To find which of 14 crystals of three elements reaches a band gap of 1.77 eV to within 0.20 eV, candidates were calculated in turn using PBE0@PBE as implemented in GPAW. Before the calculations, the structures were relaxed with r2SCAN. The table below gives the known mean atomic mass of every candidate.

| candidate | structure | mean atomic mass (u) |
|---|---|---|
| H4BrN | P-43m | 16 |
| Pb2TeO5 | C2/m | 78 |
| Mg3Se2S | P3m1 | 44 |
| Cd2SeS | P-4m2 | 84 |
| Cd2TeSe | P-4m2 | 108 |
| InBO3 | R-3c | 35 |
| ZrAl2O5 | Cmcm | 28 |
| Li2SiO3 | Cmc2_1 | 15 |
| CsRbBr2 | P4/mmm | 95 |
| GeSnO4 | P-42_1m | 43 |
| GaAl3N4 | Cc | 26 |
| WMoO6 | P4cc | 47 |
| Si2SnO6 | C2 | 30 |
| B3As2N | Imm2 | 33 |

Earlier results for crystals of three elements show that those with a higher mean atomic mass mostly have a smaller band gap, and this trend guided the choice.

1. The initial candidate, Cd2SeS, has a calculated band gap of 2.35 eV.
2. The result lies above the target, and the search moves to a higher mean atomic mass. For CsRbBr2 (95 u) the calculation yields 6.14 eV.
3. The value for CsRbBr2 departs from the expected trend, and the mean atomic mass is therefore not all that counts. Since the value exceeds the target, the next candidate is Cd2TeSe, whose mean atomic mass is higher at 108 u. Its result is 1.90 eV.

Its result meets the target of 1.77 eV within the tolerance, which identifies it as the crystal sought.